### Looking for a crystal with a chosen density among crystals that contain indium

Among 11 crystals that contain indium, I searched for the one whose density is 3.11 g/cm³, with a tolerance of 0.20 g/cm³. I calculated the density for each candidate in turn using MACE-MPA-0 in MACE 0.3.16. The table below lists the mean atomic mass of each candidate, which was already known.

| candidate | structure | mean atomic mass (u) |
|---|---|---|
| Hf5InN6 | C2/m | 90.94 |
| TaInO4 | Cmmm | 59.96 |
| InTe | CsCl type | 121.21 |
| In2AsN | Pmn2_1 | 79.64 |
| YInS2 | R3m | 66.96 |
| AlInSO2 | P1 | 41.17 |
| GaInN2 | P-4m2 | 53.14 |
| GaIn3Au3Sb | R3m | 140.86 |
| HfIn4Si2GeO14 | Cm | 45.03 |
| Al2InP3 | P3m1 | 43.62 |
| Al2InSbAs2 | Imm2 | 73.40 |

I chose the next candidate based on earlier results for crystals that contain indium, where a higher mean atomic mass usually comes with a higher density.

I began the search with Al2InSbAs2 and obtained 4.48 g/cm³. Because the result was too high, I looked for a lower mean atomic mass and chose TaInO4 at 59.96 u. I got 7.75 g/cm³. With TaInO4, the search moved away from the target instead of closer, so the mean atomic mass is not all that counts. I still went on with the search. To bring the result down, I went to Al2InP3, which has a lower mean atomic mass (43.62 u). Its result was 3.21 g/cm³. I took this crystal as the answer, having made three runs.